Which strain along [010] under uniaxial stress gives GaAlP2 (Cm) a volume per atom of 20.227 Å³, within 0.020 Å³? Runs with PBEsol in ABINIT are used to find it. Runs are available only at -1.2, 0, +1.2 and +2.4 %.

Starting at 0 %, the calculation gives 20.355 Å³. The last result was too high. The next setting was chosen on the side indicated by a known effect. That effect is that stretching a crystal usually gives it more volume. With -1.2 %, the value is 20.225 Å³. This value lies close enough to the target of 20.227 Å³. The search is complete. Between the runs, interpolation gives about -1.18 % for exactly 20.227 Å³.